Here we search for the pressure that gives KLaSn2O6 (P4/mmm) a mean nearest-neighbour distance of 2.157 Å, with a tolerance of 0.002 Å, by running r2SCAN calculations in VASP. Runs are available at 0, 2.5, 5, 7.5 and 10 GPa and at no other settings.

Our starting point is 0 GPa, which gives 2.186 Å. A value that is too high can be corrected with some basic physics: pressure usually brings the atoms closer together. So we move to 2.5 GPa. This gives 2.175 Å. From a linear estimate through the last two runs we get about 6.6 GPa, so we run at the nearest available setting, 7.5 GPa. It gives 2.156 Å. This lies within the tolerance, so we are done.